## Setting the volume per atom of TiVO4 (I-4m2) through the strain along [001] under uniaxial stress

The question is at which strain along [001] under uniaxial stress the volume per atom of TiVO4 (I-4m2) reaches 11.261 Å³, within 0.010 Å³. I answer it with PBE calculations in VASP. Keep in mind that the setup allows -3.6, -2.4, -1.2 and 0 % and nothing else.

My first run is at 0 %. It gives 11.351 Å³.

The value so far is too high. Since stretching a crystal usually gives it more volume, I move to -2.4 %, which gives 11.223 Å³.

From the last two runs, a linear estimate gives about -1.7 %. The nearest available setting is -1.2 %, and there I get 11.289 Å³.

Although 11.261 Å³ falls between the results for the neighbouring settings -2.4 % and -1.2 %, neither of them comes within the tolerance, so the search ends without a match. Of the two, -1.2 % comes closest with 11.289 Å³, and interpolating linearly between them puts the target near -1.7 %.